# Finding a crystal with a target elastic constant C12 among crystals that contain lutetium

The task is to find an elastic constant C12 of 140.8 GPa, within 4.0 GPa, among 13 crystals that contain lutetium. Candidates are calculated one at a time using PET-OMat-S in UPET.

For each candidate, the mean nearest-neighbour distance is known from earlier calculations and is shown below.

```
candidate	structure	mean nearest-neighbour distance (Å)
LaLuS3	P3m1	2.752
LuYMgAl	F-43m	3.151
LuFeTe3	cubic perovskite	2.787
LuNbC2	R-3m	2.302
LuAlNiRe	F-43m	2.746
LuAl3	Cu3Au type	2.974
LuCo2GeSn	I4mm	2.496
SrLuFe2O5	P4/mmm	2.115
LuIn2Pt	P4/mmm	3.029
LuCo5	P6/mmm	2.482
LuFeNiO4	R3m	2.010
LuZrPt4	F-43m	2.827
LaLuO3	P3m1	2.278
```

Among crystals that contain lutetium, a larger mean nearest-neighbour distance has mostly gone with a lower elastic constant C12 in earlier results, and the search uses this as a guide.

The calculation for LuCo2GeSn, the first candidate, yields an elastic constant C12 of 85.5 GPa.

Too low. The next choice is LuFeNiO4, whose mean nearest-neighbour distance of 2.010 Å is smaller, and its result is 138.4 GPa.

This is within the tolerance, so this crystal is the one sought.